With r2SCAN in the unnamed code, the ionisation energy of 12 films with (11-20) faces is calculated in turn to find one within 0.2 eV of 6.0 eV.

Earlier calculations give the band gap of each candidate:

| candidate | crystal structure | film | band gap (eV) |
|---|---|---|---|
| K2PtC2(11-20) | P-3m1 | 10.4 Å | 0.770 |
| Si3Sn(11-20) | P3m1 | 4.0 Å, H-capped | 3.009 |
| Mg2Zn3TeSe4(11-20) | R3m | 4.1 Å | 2.988 |
| Hg2Pb3Te5(11-20) | – | 11 Å, Hg at the surface | 0.634 |
| ZnCdSe2(11-20) | P3m1 | 10.3 Å | 2.026 |
| Cs4CdAsP(11-20) | R3m | 12.4 Å | 0.720 |
| Al3GaO6(11-20) | R-3 | 7.3 Å | 3.858 |
| GaAs(11-20) | wurtzite | 12.0 Å | 1.464 |
| CaRu2O6(11-20) | P-31m | 10.4 Å | 0.269 |
| Ga3InSb2As2(11-20) | P3m1 | 4.3 Å | 1.720 |
| ScInN2(11-20) | P3m1 | 3.6 Å | 1.841 |
| HgGeS(11-20) | P3m1 | 5.3 Å | 1.335 |

For films with (11-20) faces, earlier results link a larger band gap to a higher ionisation energy in most cases, which guides the choice of candidate. Calculated first, Al3GaO6(11-20) gives 8.0 eV. This is above the target. A candidate with a smaller band gap should help, and ZnCdSe2(11-20) has one, at 2.026 eV. Its result is 6.0 eV. This is the crystal that was looked for, and the search ends.